The question is which of 11 crystals of space group Cm has a minimum optical phonon frequency of 10.24 cm⁻¹, within 2.00 cm⁻¹. I calculated the minimum optical phonon frequency one candidate at a time with GFN1-xTB in tblite 0.8.0. I collected the volume per atom of the candidates from earlier calculations in this table:

| candidate | volume per atom (Å³) |
|---|---|
| SiGe8Sn | 24.72 |
| Si2GeSn5 | 29.12 |
| SiGeSn | 25.80 |
| Ga4InAs2P3 | 23.35 |
| In6As5P | 27.82 |
| Al5InAs3P3 | 22.18 |
| B6SbN5 | 7.84 |
| Al3Ga2InP6 | 22.39 |
| Al4Ga4P7N | 20.76 |
| In7As2P3N2 | 23.48 |
| Al2Ga5InP8 | 22.50 |

In earlier results for crystals of space group Cm, the ones with a larger volume per atom mostly had a lower minimum optical phonon frequency, which is what I used here. For B6SbN5, my first candidate, the minimum optical phonon frequency is 123.42 cm⁻¹. Since the value is too high, the next choice is In6As5P, whose volume per atom is larger at 27.82 Å³. The result is 10.50 cm⁻¹. This is the one, and the search ends here.